### Worked solution: a target degree of spin polarisation near the Fermi level among crystals of the Cu3Au type

I search 8 crystals of the Cu3Au type for a degree of spin polarisation near the Fermi level of 62.5 %, allowing 2.0 %. One candidate at a time, I compute the degree of spin polarisation near the Fermi level with WC in Elk 10.4.9. All structures were first relaxed with PBEsol, and I used them as they were. Known in advance is the mean atomic mass of each candidate, as follows.

\begin{tabular}{lr}
\hline
candidate & mean atomic mass (u) \\
\hline
ZnNi3 & 60.36 \\
Co3Pt & 92.97 \\
LiFe3 & 43.62 \\
Fe3Ag & 68.85 \\
MnZn3 & 62.77 \\
ZnFe3 & 58.23 \\
ErGa3 & 94.11 \\
Fe3Au & 91.13 \\
\hline
\end{tabular}

Earlier results for crystals of the Cu3Au type show that those with a higher mean atomic mass mostly have a higher degree of spin polarisation near the Fermi level. I use this to choose the next candidate.

1. My first choice is Fe3Ag, which gives 57.5 %.
2. To bring the value up I need a higher mean atomic mass, so I calculate Fe3Au (91.13 u) and find 63.3 %.

That matches the target of 62.5 % within the tolerance, so I stop here.